Calculations with PBEsol in VASP are used to find which of 10 crystals that contain cadmium has a bulk modulus of 40.56 GPa, within 1.00 GPa. They are made for one candidate at a time.

The following table gives, for each candidate, the mean nearest-neighbour distance obtained in earlier calculations.

| candidate | structure | mean nearest-neighbour distance (Å) |
|---|---|---|
| Al2Cd | Immm | 2.88 |
| In2CdTe4 | I-4 | 2.81 |
| Mg3Zn2CdTe6 | P3m1 | 2.71 |
| Cs2CdPbBr6 | Fm-3m | 3.01 |
| In4CdP4Se | R3m | 2.54 |
| Li2InCd | F-43m | 2.88 |
| Mg2ZnCdS4 | P3m1 | 2.41 |
| BeCd2Te2Se | I-4m2 | 2.56 |
| Be5CdTe6 | P31m | 2.46 |
| ZnCdTe2 | I-42d | 2.68 |

In earlier results for crystals that contain cadmium, the crystals whose mean nearest-neighbour distance is larger mostly have a bulk modulus that is lower. This trend guides the choice.

First we calculate ZnCdTe2, which gives 47.57 GPa. This is too high, so the next candidate should have a larger mean nearest-neighbour distance: Mg3Zn2CdTe6, with a mean nearest-neighbour distance of 2.71 Å. It gives 40.79 GPa. This crystal is therefore the one we were looking for.